This brief records a search among 12 crystals that contain boron for a volume per atom of 10.24 Å³ (tolerance 0.20 Å³). Each candidate is calculated in turn with VASP at the PBE level. The mean atomic mass of each candidate is already known and is listed below.

```
candidate   structure  mean atomic mass (u)
MnCrB8           C2/m                  19.3
Pr2Ni17B3        R-3m                  59.6
Li4GaBSb2        R-3m                  44.0
Er4Ni3B6         R-3m                  70.0
Al3B4PN6         Imm2                  17.1
Nb3Co4B5C2       Cmcm                  42.3
MnFeB            Fmmm                  40.5
Pr2NiB10         Pbam                  34.5
Li6Si2B         P-62m                  12.1
LaDyRu6B3C      P-6m2                  79.4
TmMnB3C          Pbam                  44.7
AlInB2N4         P3m1                  27.4
```

Previous calculations on crystals that contain boron show that a larger volume per atom is mostly found together with a higher mean atomic mass. The next candidate is chosen with this in mind.

The search starts with Al3B4PN6, and the result is 8.60 Å³.

The result is too low, so a crystal with a higher mean atomic mass is taken next: AlInB2N4, with a mean atomic mass of 27.4 u. It gives 9.44 Å³.

Drawing a straight line through the last two points gives a mean atomic mass of approximately 37.2 u. Among the candidates not yet calculated, Pr2NiB10 (34.5 u) is nearest, and it gives 10.30 Å³.

This crystal therefore meets the requirement, and the search concludes after three runs.